Locating a desired volume per atom among crystals that contain calcium

To find which of 11 crystals that contain calcium has a volume per atom of 21.5 Å³ within 0.6 Å³, I calculated the candidates one by one using SIESTA 5.4.2 at the vdW-DF-cx level. The mean atomic mass of each candidate is already known and is listed below.

```json
[
  {"candidate": "Ca3MgF8", "structure": "Pm-3m", "mean atomic mass (u)": 24.7},
  {"candidate": "CaZnTe2", "structure": "R-3m", "mean atomic mass (u)": 90.2},
  {"candidate": "CaZn2Cu3", "structure": "Cmmm", "mean atomic mass (u)": 60.2},
  {"candidate": "CaCuO2", "structure": "P4/mmm", "mean atomic mass (u)": 33.9},
  {"candidate": "CaCuSb", "structure": "P6_3/mmc", "mean atomic mass (u)": 75.1},
  {"candidate": "Ca3SbAs", "structure": "Pmm2", "mean atomic mass (u)": 63.4},
  {"candidate": "Ca2PdO3", "structure": "Immm", "mean atomic mass (u)": 39.1},
  {"candidate": "CaMgGe", "structure": "half-Heusler", "mean atomic mass (u)": 45.7},
  {"candidate": "CaAl2", "structure": "cubic Laves", "mean atomic mass (u)": 31.3},
  {"candidate": "SrCaSn2O6", "structure": "I-42m", "mean atomic mass (u)": 46.1},
  {"candidate": "Ca2TaAlO6", "structure": "P4/mmm", "mean atomic mass (u)": 38.4}
]
```

In earlier results for crystals that contain calcium, those with a higher mean atomic mass mostly had a larger volume per atom. I relied on this when choosing the next candidate.

1. A first calculation for CaZnTe2 gave 27.8 Å³.
2. The value was too high. CaCuSb has a lower mean atomic mass (75.1 u) and gave 22.7 Å³.
3. This is too high, so I turned to a crystal with a lower mean atomic mass: Ca3SbAs, whose mean atomic mass is 63.4 u. It gave 35.5 Å³.
4. The result for Ca3SbAs moved away from the target, against the rule of thumb, so the mean atomic mass is not all that counts. To bring the value down, I chose CaAl2, whose mean atomic mass is lower at 31.3 u. Its result was 21.1 Å³.

With this result inside the tolerance, this crystal is the one sought, found after four runs.